We want the strain along [1-100] under uniaxial stress at which YAlO3 (R32) has a maximum zone-centre phonon frequency without LO shift of 668.80 cm⁻¹, give or take 0.60 cm⁻¹, and find it with MACE-MPA-0 in MACE 0.3.16. We can run calculations at -1.2, 0, +1.2 and +2.4 % and at no other settings.

We start at 0 %, which gives 676.29 cm⁻¹. Too high, then, and with one run there is no telling which direction helps. A run at +1.2 % follows and yields 672.52 cm⁻¹. A linear estimate from the last two runs gives about +2.4 %. The nearest setting we can use is +2.4 %, and it yields 669.00 cm⁻¹. This meets the target of 668.80 cm⁻¹ within the tolerance, so no further runs are needed.

Here is the full list of runs from this section, in the order they were run.

| strain (%) | max. phonon at Γ, no LO shift (cm⁻¹) |
|---|---|
| 0 | 676.29 |
| 1.2 | 672.52 |
| 2.4 | 669.00 |